Selection by minimum optical phonon frequency among crystals of two elements

The task is to find which of 13 crystals of two elements has a minimum optical phonon frequency of 96.6 cm⁻¹, within 6.0 cm⁻¹. The minimum optical phonon frequency is calculated for one candidate at a time with PBEsol in the unnamed plane-wave code.

The candidates and their volume per atom, as obtained in earlier calculations, are as follows.

| candidate | structure | volume per atom (Å³) |
|---|---|---|
| RuW | WC type | 14.533 |
| PaIr3 | Cu3Au type | 16.454 |
| InAg | P-3m1 | 20.546 |
| EuAl4 | I4/mmm | 20.433 |
| TiAl3 | Cu3Au type | 15.388 |
| HgSn2 | fluorite | 28.074 |
| WSi2 | P6_222 | 13.306 |
| CoRh | Amm2 | 12.115 |
| NiPt | P4/mmm | 12.847 |
| SiGe | I-4m2 | 16.618 |
| HfIr3 | Cu3Au type | 15.099 |
| SiO2 | C222_1 | 15.295 |
| La2O3 | P-3m1 | 15.963 |

For crystals of two elements, previous results indicate that the minimum optical phonon frequency is mostly lower when the volume per atom is larger. This is used to order the candidates.

First, La2O3 was calculated, giving 103.6 cm⁻¹. The value lies above the target. The next calculation was for PaIr3, which has a larger volume per atom (16.454 Å³), and the result was 130.4 cm⁻¹. For PaIr3, the result moved in the wrong direction. This shows that the volume per atom is not all that matters. The search continues with the remaining candidates. As the value is too high, the search moved to a larger volume per atom, choosing EuAl4 (20.433 Å³). The calculation gave 94.3 cm⁻¹. The result matches the target of 96.6 cm⁻¹, so this is the crystal that was looked for. The search took three runs.